A search was made for the pressure at which the density of ScAlN2 (P3m1) equals 3.476 g/cm³ to within 0.009 g/cm³, using PBE as implemented in SIESTA 5.4.2. Calculations are available only at 0, 3, 6 and 9 GPa, so the search is confined to these settings.

The first calculation, at 0 GPa, gives 3.284 g/cm³. Because pressure raises the density, a result that is too low points to the side of the range where 6 GPa lies, and the run at that setting gave 3.409 g/cm³. According to a linear estimate from the last two runs, the target lies near 9.2 GPa. At 9 GPa, the nearest setting available, the calculation yields 3.470 g/cm³. That result falls within the tolerance, which brought the search to an end.